### Tuning the in-plane stress of TaCrP8 (C2) by biaxial strain in the (001) plane

We search for the biaxial strain in the (001) plane at which the in-plane stress of TaCrP8 (C2) reaches 6.86 GPa within 0.70 GPa, computing each run with PBEsol in SIESTA 5.4.2. The setup permits runs at -2, -1, +1 and +2 %. No intermediate or further settings enter the calculation.

We begin with a run at -2 %. It gives -8.14 GPa.

The current value is too low. Since more stretching needs more tensile stress, the search moves to -1 %, which gives -3.90 GPa.

A straight line through the two latest runs points to about +1.5 %. The closest available setting, +2 %, returns 6.71 GPa.

The target is met at +2 %, with 6.71 GPa. In total we use three runs.

All runs from this protocol appear below, in the order we carry them out.

```
strain (%)  in-plane stress (GPa)
-2                          -8.14
-1                          -3.90
2                            6.71
```